## Finding a crystal with a target substitution energy among boron-doped crystals that contain oxygen

Which of 11 boron-doped crystals that contain oxygen has a substitution energy of 5.1 eV, within 0.2 eV? We calculate the substitution energy of one candidate at a time with r2SCAN in the unnamed plane-wave code.

The table below shows the change in volume per atom of every candidate, taken from earlier calculations.

```
candidate   crystal structure                     defect  change in volume (%)
Mg2SiO4                 P-3m1  B-doped, cell of 42 atoms                 -1.43
NbO                     Pm-3m  B-doped, cell of 24 atoms                  1.69
SiGeO4                   Cmmm  B-doped, cell of 48 atoms                  0.78
ScGaSiGeO7                 P1  B-doped, cell of 44 atoms                 -2.51
Sc2Ge2O7                 C2/m  B-doped, cell of 33 atoms                 -3.16
GeNi2O4                spinel  B-doped, cell of 28 atoms                 -5.00
LiTaO3                    R3c  B-doped, cell of 40 atoms                 -1.06
Mg2ZnCdO4                Pmm2  B-doped, cell of 32 atoms                  1.26
Mg2GeO4                spinel  B-doped, cell of 56 atoms                 -1.80
ZrSiO4               I4_1/amd  B-doped, cell of 48 atoms                 -1.20
Th2SiGeO8               I-4m2  B-doped, cell of 48 atoms                 -1.99
```

Earlier results for boron-doped crystals that contain oxygen show that those with a larger change in volume per atom mostly have a higher substitution energy as well. This trend guides the choice of candidates.

We begin with B-doped ScGaSiGeO7, which gives 0.5 eV. The result falls short. The next candidate, B-doped NbO, has a larger change in volume per atom of 1.69 % and yields 5.9 eV. A linear estimate places the target at a change in volume per atom of about 1.07 %. The candidate nearest to that is B-doped Mg2ZnCdO4, at 1.26 %, and it gives 1.0 eV. The search rule and the data collected over three runs agree on where to look: a change in volume per atom between 1.26 % and 1.69 %. The list of untried candidates, however, holds nothing in that interval, and the search ends there. Of all the crystals tested, B-doped NbO comes closest, with 5.9 eV.